Among 12 films with (111) faces, we search for one with a work function of 4.23 eV, within 0.06 eV, calculating each candidate in turn with PBE in the unnamed code.

Each candidate's mean nearest-neighbour distance comes from earlier calculations and appears in the table below.

| candidate | crystal structure | film | mean nearest-neighbour distance (Å) |
|---|---|---|---|
| La3In(111) | Cu3Au type | 5.9 Å | 3.35 |
| In3Sn(111) | – | 9 Å, Sn at the surface | 3.13 |
| MnPt3(111) | Cu3Au type | 11.3 Å | 2.75 |
| GaFe3(111) | – | 8 Å, Fe at the surface | 2.52 |
| Tl2WCl6(111) | Fm-3m | 5.8 Å | 2.57 |
| Cu3Pt(111) | Cu3Au type | 4.3 Å | 2.58 |
| CoSi2(111) | fluorite | 12.4 Å | 2.30 |
| LaPd3(111) | Cu3Au type | 12.2 Å | 2.93 |
| PdSe2(111) | Pa-3 | 11.0 Å | 2.53 |
| Ag(111) | fcc | 14.4 Å | 2.92 |
| W(111) | bcc | 13.8 Å | 2.65 |
| MnNi6Pt(111) | – | 8 Å, Mn at the surface | 2.52 |

For films with (111) faces, earlier results link the two properties in opposite directions: where the mean nearest-neighbour distance is larger, the work function is mostly smaller. That pattern steers the search.

The first candidate is LaPd3(111), and its work function comes out at 3.63 eV.

Too low. We turn to W(111), whose mean nearest-neighbour distance is smaller at 2.65 Å, and obtain 4.21 eV.

The result meets the target of 4.23 eV, so this crystal is the answer.